The pressure at which the lattice parameter c of TiWCN (P3) attains 5.697 Å, to within 0.003 Å, is to be determined. For this purpose, calculations are carried out with PBE using VASP. The settings open to calculation are restricted to 0, 2.5, 5 and 10 GPa.

The search is begun at 0 GPa, where 5.711 Å is obtained. Because the current result is too high and pressure usually shortens the lattice parameters, the search proceeds to 2.5 GPa. The value found there is 5.696 Å. The tolerance is thereby met, and no further runs are needed.